Which of these 16 crystals that contain copper has a Young's modulus of 156.43 GPa, within 5.00 GPa? To find out, we calculate the Young's modulus candidate by candidate, with EAM in LAMMPS 22 Jul 2025.

Before starting, it helps to recall the volume per atom of the candidates, known from earlier calculations:

| candidate | volume per atom (Å³) |
|---|---|
| Co2NiCu (R-3m) | 11.229 |
| AlCu3 (Cu3Au type) | 11.982 |
| Co2CuPt (Cm) | 11.875 |
| NiCu7 (C2/m) | 11.770 |
| Co5Cu2Ag (Pm) | 12.171 |
| Cu7Pd (Pmm2) | 12.397 |
| AlFeCu3Pd3 (P-4m2) | 13.687 |
| TiCu (P3m1) | 15.266 |
| CuPt3 (Cu3Au type) | 13.915 |
| Fe2CoCu3Pt2 (Pmm2) | 12.019 |
| CoNi6Cu (P4/mmm) | 11.043 |
| CoCu (WC type) | 11.488 |
| CoCu3 (R-3m) | 11.652 |
| NiCu2Pt (Pmm2) | 11.766 |
| NiCuAgPd (Cm) | 14.031 |
| Cu2AgPt (P2/m) | 13.646 |

Earlier results for crystals that contain copper show that those with a larger volume per atom mostly have a lower Young's modulus. We use this to guide the choice of candidates. We begin with AlFeCu3Pd3, which gives 102.02 GPa. That lies below the target, so we look for a smaller volume per atom. The choice is AlCu3, whose volume per atom is 11.982 Å³, and the result is 150.45 GPa. From a linear estimate based on the last two runs, the target should lie at a volume per atom near 11.771 Å³. The closest candidate left is NiCu7, with 11.770 Å³. Its result is 142.43 GPa. This result for NiCu7 lies further from the target, which the rule of thumb did not predict. So the volume per atom is only part of the picture, and we carry on. Since the value is too low, the next candidate should have a smaller volume per atom. We take Co2NiCu, with 11.229 Å³, which gives 178.44 GPa. The last two results give a linear estimate. The target should lie at a volume per atom of about 11.560 Å³. Among those left, CoCu is closest at 11.488 Å³. It yields 159.87 GPa. This is close enough to the target, so we have found the crystal in question.